Goal: a band gap of 5.8 eV ± 0.1 eV for ZnCl2 (P4_2/nmc), by varying the number of layers. Calculations: HSE06@PBE, GPAW 26.7.0. Before these calculations, the structures were relaxed using PBE+D3(BJ). Runs are possible only at 1, 2, 3 and 5 layers.

The run at 3 layers comes out at 5.4 eV.

Too low, but which way to go is not yet known. At 1 layer: 5.8 eV.

This lies within the tolerance. Done after two runs.